## Selecting from films with (010) faces that contain phosphorus by electron affinity

This search covers 11 films with (010) faces that contain phosphorus. It seeks an electron affinity of 3.660 eV (tolerance 0.030 eV) and calculates it with r2SCAN in VASP 6.6.1 for one candidate at a time. The structures used here were relaxed with PBEsol in advance. The band gap of each candidate, known from earlier calculations:

```
candidate	crystal structure	film	band gap (eV)
Al2GaIn3As3P3(010)	Cm	18.4 Å	1.4
Al4SbAs2P(010)	Cm	10.2 Å	0.9
Al6Sb3AsP2(010)	Cm	18.6 Å	0.6
Ga2In3AsP4(010)	Imm2	4.1 Å	1.6
AlGa3As2P2(010)	Cm	3.9 Å	2.1
In3SbAsP(010)	Imm2	6.5 Å	0.3
Ga3AsP2(010)	Imm2	17.5 Å	1.1
Al2B2PN3(010)	Cm	5.4 Å	2.3
MgSiP2(010)	Pna2_1	12.1 Å	1.9
Al3Ga2AsP4(010)	Cm	7.8 Å	1.5
Al2AsP(010)	Pmc2_1	13.6 Å	1.7
```

Among films with (010) faces that contain phosphorus, a larger band gap has mostly gone with a smaller electron affinity in earlier results, and the choice follows this. First: Al3Ga2AsP4(010), with an electron affinity of 4.248 eV. That is too high, so a crystal with a larger band gap is next: Al2B2PN3(010), at 2.3 eV. It gives 2.779 eV. Joining the last two results by a straight line points to a band gap of about 1.8 eV. Among the rest, MgSiP2(010), at 1.9 eV, is closest. Its result is 3.930 eV. The last two results, on a straight line, call for a band gap near 2.0 eV. AlGa3As2P2(010) comes closest with 2.1 eV and gives 3.673 eV. This is the crystal the search was for, and no further candidate is checked.